Which of 8 crystals that contain rhenium has a mean nearest-neighbour distance of 2.69 Å, within 0.03 Å? The mean nearest-neighbour distance is calculated for one candidate at a time with MACE-MPA-0 in MACE 0.3.16.

Each candidate's mean atomic mass, known in advance, is given below.

| candidate | structure | mean atomic mass (u) |
|---|---|---|
| Co5Re3 | Pmm2 | 106.7 |
| CdRe3Ge2 | P6/mmm | 136.0 |
| NbReB | Fmmm | 96.6 |
| V2Ga2CoRe3 | R3m | 107.4 |
| Cu2ReMoO6 | R-3 | 50.5 |
| BaReBiSb | I4/mmm | 163.6 |
| VReB4 | P-6m2 | 46.7 |
| ReMo2O9 | P-3m1 | 43.5 |

The choice is guided by earlier results for crystals that contain rhenium, in which the mean nearest-neighbour distance is mostly larger where the mean atomic mass is higher.

The first calculation, of BaReBiSb, yields 3.03 Å. To lower the result, V2Ga2CoRe3, with a lower mean atomic mass of 107.4 u, is calculated next: 2.55 Å. The last two results, joined by a straight line, point to a mean atomic mass near 123.8 u. Among those left, CdRe3Ge2 at 136.0 u is closest, and it gives 2.63 Å. The results so far and the search rule place the sought crystal at a mean atomic mass between 136.0 u and 163.6 u, but none of the remaining candidates falls in this range. The closest result, 2.63 Å, was obtained for CdRe3Ge2.